The task is to find which of 8 sheets that contain bromine has a minimum direct gap of 0.971 eV, within 0.070 eV. We calculate the minimum direct gap one candidate at a time with rev-vdW-DF2 in Quantum ESPRESSO. The table below lists the mean nearest-neighbour distance of each candidate from earlier calculations.

```
candidate                           form  mean nearest-neighbour distance (Å)
Ge2PBr                      single layer                                2.497
PbBr2      parallel, Br over a deeper Br                                3.057
GePbPBr                         2 layers                                2.648
SnPbBr4                         2 layers                                3.020
PbBrF                       single layer                                2.754
PbIBr                       single layer                                3.124
CdBr2               parallel, Br over Br                                2.800
InBr3                       single layer                                2.713
```

Earlier results for sheets that contain bromine show that a larger mean nearest-neighbour distance mostly goes with a larger minimum direct gap. This guides the choice of the next candidate.

The first candidate is PbIBr, with a minimum direct gap of 2.992 eV. The result exceeds the target. We move to a smaller mean nearest-neighbour distance and take GePbPBr (2.648 Å), which yields 0.965 eV. This crystal fits the target of 0.971 eV, and the search stops here.